At which biaxial strain in the (0001) plane does C (P6_3/mmc) attain a mean nearest-neighbour distance of 1.4407 Å (tolerance 0.0020 Å)? This is addressed with LDA calculations performed in ABINIT 10.8.3. Calculations are available only at the following settings: -1, 0, +1 and +2 %.

Starting at 0 %, the calculation returns 1.4138 Å.

It is known that stretching a crystal usually moves its atoms apart. As the value so far is too low, the search moves to +1 %, which gives 1.4279 Å.

The linear estimate is +1.9 %. The nearest setting, +2 %, is calculated next and gives 1.4420 Å.

As this is within tolerance of the target value, no further runs are needed.